# Finding the pressure at which PbS (Cmcm) reaches a target median optical transition energy

Target: a median optical transition energy of 3.75 eV for PbS (Cmcm), within 0.01 eV. Setting to vary: pressure. Each value is calculated with r2SCAN+rVV10 (shifted to the HSE06 gap) in VASP. Only 0, 2, 4, 6 and 8 GPa can be used as settings.

The first run is at 0 GPa. It gives 3.86 eV. The first run used the setting at one end of the range, and its value came out too high. Only settings on one side remain, so 4 GPa is next. It gives 3.77 eV. Right direction, too short a step. Next run: 6 GPa. Result: 3.75 eV. This meets the target of 3.75 eV. The search took three runs.